### Which of the films that contain antimony has the wanted surface energy

This section describes a search among 14 films that contain antimony for a surface energy of 0.33 J/m², allowing 0.05 J/m². Candidates are calculated one at a time with PBE in VASP 6.6.1.

The following table gives the mean nearest-neighbour distance for each candidate. All values come from earlier calculations.

| candidate | crystal structure | film | mean nearest-neighbour distance (Å) |
|---|---|---|---|
| Sb4Te3S3(010) | C2/m | 8.2 Å | 2.59 |
| BiSb(11-20) | R3m | 4.5 Å | 3.01 |
| TaCoSb(110) | half-Heusler | 4.2 Å | 2.42 |
| InSbTe3(010) | Cc | 16.3 Å | 2.83 |
| CuSbS2(100) | Pnma | 9.2 Å | 2.36 |
| Ru2Sb2TeS(001) | P2_1 | 18.0 Å | 2.48 |
| In3SbAsP(100) | Imm2 | 8.9 Å | 2.65 |
| Ga5Sb2As2P(100) | Imm2 | 6.3 Å | 2.48 |
| InAlSb2(11-20) | R3m | 6.8 Å | 2.73 |
| Al4SbAs2P(11-20) | R3m | 4.1 Å | 2.41 |
| Al2GaIn2Sb5(11-20) | R3m | 4.5 Å | 2.70 |
| Al2SbAs(100) | P-4m2 | 6.4 Å | 2.56 |
| NiPdBiSb(11-20) | P3m1 | 8.3 Å | 2.60 |
| Ge2BiSbTe5(010) | Cm | 12.3 Å | 2.83 |

For films that contain antimony, earlier results indicate that the surface energy is mostly lower where the mean nearest-neighbour distance is larger. The choice of candidates follows this trend.

1. Our first calculation is for In3SbAsP(100), and the result is 0.41 J/m².
2. To bring the value down, the next candidate is Al2GaIn2Sb5(11-20), with a larger mean nearest-neighbour distance, namely 2.70 Å. Its result is 0.34 J/m².

With this value inside the tolerance, the search is complete after two runs, and this crystal is the one sought.